We want to find the pressure at which InAs (wurtzite) has a density of 5.799 g/cm³, allowing 0.010 g/cm³ either way. Each run is a calculation with GFN1-xTB in tblite. Runs are available at 0, 1, 2 and 3 GPa and at no other settings.

Starting at 3 GPa, the calculation returns 5.892 g/cm³.

A value that is too high can be corrected with some basic physics: pressure raises the density. So we move to 1 GPa. This gives 5.707 g/cm³.

A linear estimate from the last two runs points to about 2.0 GPa. The nearest setting available is 2 GPa, and there the result is 5.802 g/cm³.

This is within the tolerance of the target, so the search ends here after three runs.